**Finding the biaxial strain in the (0001) plane that gives SiC (P6_3mc) a set density**

At which biaxial strain in the (0001) plane would the density of SiC (P6_3mc) come to 3.268 g/cm³, within 0.007 g/cm³? We answered this with PBEsol runs in Quantum ESPRESSO 7.5. Only the settings -2.4, -1.6, -0.8 and 0 % were accessible to the calculations.

The search began at 0 %, with a result of 3.223 g/cm³. So far the value had been too low. As stretching a crystal usually lowers its density, the search continued at −1.6 %, where the result was 3.317 g/cm³. From a straight line through the last two points, the target lay at about −0.77 %. The run at −0.8 %, the nearest setting, gave 3.269 g/cm³. The value was within the tolerance, which ended the search.

The runs are listed below in the order in which they were done.

| strain (%) | density (g/cm³) |
|---|---|
| 0 | 3.223 |
| −1.6 | 3.317 |
| −0.8 | 3.269 |